Search for a given minimum direct gap among crystals of space group P3m1

The question addressed here is which of 8 crystals of space group P3m1 has a minimum direct gap of 0.8 eV, within 0.1 eV. The minimum direct gap is calculated for one candidate at a time with GLLB-SC in GPAW 26.7.0. Prior to these calculations, the structures were relaxed with PBE. The mean atomic mass of each candidate is already known and is listed in the following table.

```
candidate	mean atomic mass (u)
In2Ag4BrCl5	77
HfSi7C8	29
ZnBeO2	27
ZnBeS2	35
ZnBeSe2	58
ScAl3N4	23
ZnSiN2	30
Ge2SnTeSe2	92
```

Earlier results for crystals of space group P3m1 show that those with a higher mean atomic mass mostly have a smaller minimum direct gap, and this tendency guides the choice of candidates.

The first calculation concerns ZnBeO2 and yields a minimum direct gap of 4.2 eV.

Because this value is above the target, the next calculation concerns In2Ag4BrCl5, whose mean atomic mass is higher, at 77 u. It returns 3.4 eV.

This result is too high, so a crystal with a higher mean atomic mass is taken next: Ge2SnTeSe2, whose mean atomic mass is 92 u. It gives 0.8 eV.

This crystal is therefore the one sought, and the search concludes.